### Finding the pressure that gives RbKBrF (Pmmm) a chosen lattice parameter b

In this part I wanted to find out at which pressure the lattice parameter b of RbKBrF (Pmmm) reaches 4.90 Å, within 0.01 Å. To answer this I ran calculations with PBEsol in GPAW. My calculations are limited to the settings 0, 1, 2 and 3 GPa.

At 2 GPa, where I began, the value came out as 4.86 Å. The value so far was too low. Since pressure usually shortens the lattice parameters, I moved to 0 GPa, which gave 4.93 Å. I drew a straight line through my last two results, which crosses the target near 0.9 GPa. The nearest setting available was 1 GPa, giving 4.90 Å. The result is within the tolerance, which ended the search after three runs.

All of the runs from this section are summarised below in the order they were made.

| pressure (GPa) | b (Å) |
|---|---|
| 2 | 4.86 |
| 0 | 4.93 |
| 1 | 4.90 |